The lattice parameter a of NbCrSiC (R3m) as a function of pressure

Calculations with MACE-MPA-0, run in MACE, were set up to find the pressure at which the lattice parameter a of NbCrSiC (R3m) reached 2.981 Å, give or take 0.001 Å. Only a fixed set of settings was available for the simulations: 0, 1.5, 3 and 4.5 GPa.

The first run, at 0 GPa, gave 3.009 Å. The value so far was too high. Since pressure usually shortens the lattice parameters, the next run used 3 GPa, which gave 2.989 Å.

Fitting a straight line to the last two runs gave an estimate of about 4.2 GPa. The closest available setting was 4.5 GPa, and it yielded 2.981 Å. That was close enough to 2.981 Å, and the search ended after three runs.

For reference, the runs appear below in the sequence in which they were performed.

```json
[
  {"pressure (GPa)": 0, "a (Å)": 3.009},
  {"pressure (GPa)": 3, "a (Å)": 2.989},
  {"pressure (GPa)": 4.5, "a (Å)": 2.981}
]
```